A wanted mean nearest-neighbour distance for Zn2SiGeP4 (Pc) by adjusting the biaxial strain in the (010) plane

Calculations with PBEsol in SIESTA are used to find the biaxial strain in the (010) plane at which the mean nearest-neighbour distance of Zn2SiGeP4 (Pc) equals 2.3139 Å within 0.0010 Å. The available settings are 0, +1.2, +2.4 and +3.6 %. No other setting can be run.

At +3.6 %, the first calculation gives 2.3209 Å. It is known that stretching a crystal usually moves its atoms apart. Because the current value is too high, the next run used +1.2 % and obtained 2.3053 Å.

A linear estimate puts the target at roughly +2.5 %, so the next run is at +2.4 %, the closest setting. It gives 2.3136 Å. This is within the tolerance. The search is complete after three runs.

All runs are collected in the following table in the order they were carried out.

\begin{tabular}{lr}
\hline
strain (\%) & mean nearest-neighbour distance (Å) \\
\hline
3.6 & 2.3209 \\
1.2 & 2.3053 \\
2.4 & 2.3136 \\
\hline
\end{tabular}